The question here is which of 12 crystals that contain gallium has a formation energy of -0.366 eV/atom, within 0.010 eV/atom. We calculate the formation energy for one candidate at a time with r2SCAN in GPAW 26.7.0. Here is the mean nearest-neighbour distance of each candidate, taken from earlier calculations.

```
candidate          mean nearest-neighbour distance (Å)
V4GaS8 (F-43m)                                   2.297
Ga2TeS (Fmmm)                                    2.620
Al5Ga3As8 (Cm)                                   2.458
Ga3As2P (I-4m2)                                  2.421
MgTi2Ga (I-4m2)                                  2.766
Ga4As3P (P-43m)                                  2.418
GaCuHg2S4 (Aem2)                                 2.363
HfGa2 (P6/mmm)                                   2.564
GaP (zinc blende)                                2.373
AlGa2Sb2As (P3m1)                                2.558
Al2GaAs3 (P3m1)                                  2.459
BaGa3Sn2 (P-3m1)                                 2.945
```

For crystals that contain gallium, earlier results suggest that the mean nearest-neighbour distance and the formation energy tend to rise together: a larger mean nearest-neighbour distance mostly means a higher formation energy. That guides which candidate to try.

Our first calculation is for Al5Ga3As8. The result is -0.566 eV/atom. That is too low, so we pick a crystal with a larger mean nearest-neighbour distance next: Ga2TeS, whose mean nearest-neighbour distance is 2.620 Å. It gives -0.369 eV/atom. With -0.369 eV/atom, Ga2TeS is within range of -0.366 eV/atom. The search needed two runs.